The task is to find the biaxial strain in the (001) plane at which ScGaN2 (C2/m) has a density of 5.45 g/cm³, within 0.01 g/cm³. The runs use PBE in VASP. Runs can be done only at 0, +1, +2 and +3 %.

A first calculation at +2 % yields 5.39 g/cm³. Next step: +1 %, chosen because the value is too low and stretching a crystal usually lowers its density. This run gives 5.45 g/cm³. The search therefore ends here, after two runs, with a result close enough to 5.45 g/cm³.